**Mean nearest-neighbour distance of Cs2AuSbCl6 (P4/mmm) as a function of pressure**

The mean nearest-neighbour distance of Cs2AuSbCl6 (P4/mmm) depends on the pressure. The setting at which it reaches 2.7529 Å, within 0.0020 Å, is located here by calculations with PET-OMAD-S in UPET. The available settings are restricted to 0, 1, 2 and 3 GPa, and no intermediate values can be computed.

Starting at 3 GPa, one obtains 2.7372 Å. The value obtained so far is too low. Since pressure usually brings the atoms closer together, the next run is made at 1 GPa, which gives 2.7669 Å.

A straight line through the last two runs reaches the target at about 1.9 GPa. The nearest available setting is 2 GPa, which gives 2.7517 Å. This value lies within the tolerance, so no further runs are needed.